### Finding the pressure that gives Co2CuPtO4 (P2/c) the wanted lattice parameter a

I want to find the pressure at which Co2CuPtO4 (P2/c) has a lattice parameter a of 6.0644 Å, to within 0.0010 Å. The runs use r2SCAN in VASP 6.6.1. The setup allows runs at 0, 2, 4 and 6 GPa, with no settings in between or beyond these.

Starting at 0 GPa, the calculation gives 6.0731 Å. The value so far is too high. Since pressure usually shortens the lattice parameters, the next run moves to 2 GPa, which gives 6.0639 Å. The target of 6.0644 Å is now met within the tolerance, so the search ends after two runs.